**Progress on a search of point defects in crystals that contain silicon by defect formation energy**

We are looking for a crystal among 9 point defects in crystals that contain silicon whose defect formation energy is 0.58 eV, to within 0.10 eV. Each candidate is calculated with rev-vdW-DF2 in CP2K, one after the other. For each candidate, the outward shift of the neighbours is known from previous calculations, as listed below.

| candidate | crystal structure | defect | mean outward shift of neighbours (Å) |
|---|---|---|---|
| PdPtSi2 | P2_1/m | Si vacancy (site 1 of 2), cell of 31 atoms | 0.0 |
| Si2Ge5C | P3m1 | Ge vacancy (site 3 of 5), cell of 31 atoms | 0.3 |
| Si5C | P3m1 | Si vacancy (site 2 of 5), cell of 23 atoms | -0.3 |
| Sr2Si | Pnma | Sr vacancy (3-fold site), cell of 23 atoms | 0.2 |
| Si5Ge2SnC4 | Cm | Ge vacancy (next to 4 Si), cell of 23 atoms | -0.3 |
| NbW2Si5Ge | Cm | Si vacancy (site 5 of 5), cell of 26 atoms | 0.0 |
| Si3Sn3N8 | Pm | Si-on-Sn antisite (site 2 of 3), cell of 28 atoms | -0.3 |
| W4Si5Ge3 | Amm2 | Si-on-W antisite (next to 2 Ge and 8 Si), cell of 24 atoms | 0.0 |
| SiGeSn2 | P3m1 | Sn vacancy (next to 1 Ge and 3 Sn), cell of 31 atoms | -0.6 |

Within point defects in crystals that contain silicon, earlier results link a larger outward shift of the neighbours to a higher defect formation energy in most cases. This relation shapes the choice of candidates. For the first candidate, the Si vacancy in Si5C, the result is 2.38 eV. Since the value is too high, we picked the Sn vacancy in SiGeSn2, which has a smaller outward shift of the neighbours of -0.6 Å. The result is 0.54 eV. This crystal is the one we were looking for, so the search stops here.